**Searching crystals with the half-Heusler structure for a given longitudinal speed of sound**

Question: which of 15 crystals with the half-Heusler structure has a longitudinal speed of sound of 6.5 km/s, within 0.2 km/s? We calculate the longitudinal speed of sound with PBEsol in VASP, one candidate at a time.

Here is the volume per atom of each candidate, known from earlier calculations:

| candidate | volume per atom (Å³) |
|---|---|
| YPdSn | 23.4 |
| YZnPb | 24.4 |
| ScAuSn | 22.1 |
| LaNiSb | 23.1 |
| BaHF | 19.9 |
| HfPdSi | 18.0 |
| ZrPtSn | 21.2 |
| TiCoBi | 17.5 |
| TiCoP | 13.0 |
| LiAlSn | 21.7 |
| LiGaC | 10.0 |
| InCuGe | 19.6 |
| GaInPt | 19.6 |
| TiInAu | 20.3 |
| NbCoGe | 15.0 |

For crystals with the half-Heusler structure, earlier results point one way: a larger volume per atom mostly comes with a lower longitudinal speed of sound. The choice of candidate follows this.

We start with YPdSn, which gives 4.2 km/s. Below target. Next is TiCoBi, with a smaller volume per atom of 17.5 Å³. Result: 4.7 km/s. The value falls short. A smaller volume per atom should help, so TiCoP, at 13.0 Å³. It gives 7.7 km/s. A linear estimate puts the required volume per atom at about 14.8 Å³. Among the remaining crystals NbCoGe, at 15.0 Å³, is nearest. Its result is 6.4 km/s. So this is the crystal we were looking for.